For HfN (rock salt), the pressure is sought that gives a volume per atom of 11.195 Å³ to within 0.040 Å³. Each setting is evaluated with PBE in CP2K 2026.2. Runs can be carried out at 0, 5, 10 and 20 GPa, and at no other settings.

At 0 GPa, the initial calculation yields 11.579 Å³. Given that pressure lowers the volume per atom, and that the present value is too high, the setting 10 GPa follows. Its result is 11.187 Å³. This lies within the tolerance, and the search ends. From interpolation between the runs, a value of exactly 11.195 Å³ is expected at about 9.80 GPa.